### On the pressure at which Lu2Si2O7 (C2/m) attains a set lattice parameter b

At which pressure does the lattice parameter b of Lu2Si2O7 (C2/m) come to 8.754 Å, within 0.020 Å? Calculations with PBEsol, run in the unnamed plane-wave code, are used to answer this. Calculations are possible at 0, 4, 8, 12 and 16 GPa and at no other setting.

A first run at 8 GPa gives 8.574 Å. The value so far is too low. Since pressure usually shortens the lattice parameters, 0 GPa was run next. It gave 8.820 Å. A linear estimate from the last two runs puts the target near 2.1 GPa. The closest setting available is 4 GPa, which gives 8.705 Å. The results of 0 GPa and 4 GPa, two neighbouring settings, lie on either side of 8.754 Å. Neither is within the tolerance, so no setting is found. The nearer result is that of 4 GPa, 8.705 Å. Interpolating linearly gives an estimate of about 2.3 GPa.

A summary of every run is given below, in the order of execution.

| pressure (GPa) | b (Å) |
|---|---|
| 8 | 8.574 |
| 0 | 8.820 |
| 4 | 8.705 |